Locating a required change in volume per atom among lanthanum-doped crystals that contain oxygen

The question is which of 13 lanthanum-doped crystals that contain oxygen reaches a change in volume per atom of 1.1 % to within 0.2 %. Candidates are calculated one after another with r2SCAN in VASP. Earlier calculations give the following values of distance to the site's neighbours for the candidates.

| candidate | crystal structure | defect | mean distance to neighbours (Å) |
|---|---|---|---|
| MgZn3O4 | P3m1 | La-doped, cell of 32 atoms | 2.2409 |
| LuVO4 | I4_1/a | La-doped, cell of 24 atoms | 2.4601 |
| YAuO2 | P6_3/mmc | La-doped, cell of 32 atoms | 2.4015 |
| Sr2ZrTiO6 | I4/m | La-doped, cell of 30 atoms | 2.8146 |
| MgZn2O3 | P3m1 | La-doped, cell of 36 atoms | 2.3022 |
| Ba2H3NO6 | P-62m | La-doped, cell of 24 atoms | 2.7327 |
| MgZnO2 | P4/mmm | La-doped, cell of 32 atoms | 2.3441 |
| ZrHfO4 | Cmmm | La-doped, cell of 24 atoms | 2.3363 |
| BaSrHfTiO6 | F-43m | La-doped, cell of 40 atoms | 2.7727 |
| SrTiO3 | cubic perovskite | La-doped, cell of 40 atoms | 2.7239 |
| YCuO2 | R-3m | La-doped, cell of 28 atoms | 2.4165 |
| BaSrZrGeO6 | F-43m | La-doped, cell of 40 atoms | 2.7601 |
| ThSiO4 | I4_1/amd | La-doped, cell of 48 atoms | 2.4805 |

Earlier work on lanthanum-doped crystals that contain oxygen shows that a larger distance to the site's neighbours is mostly found together with a smaller change in volume per atom, and this is used to direct the search. La-doped SrTiO3 is calculated first, giving a change in volume per atom of 0.2 %. Since the value lies below the target, La-doped ThSiO4 is chosen for its smaller distance to the site's neighbours of 2.4805 Å. Its result is 0.5 %. The result falls short of the target. The next candidate therefore has a smaller distance to the site's neighbours: La-doped LuVO4 (2.4601 Å), which gives 4.3 %. No crystal was found to meet the target of 1.1 %. According to the rule governing the search and the values obtained so far, the required distance to the site's neighbours lies between 2.4601 Å and 2.4805 Å, and none of the untried candidates lies within that span. Closest recorded value: 0.5 %, for La-doped ThSiO4.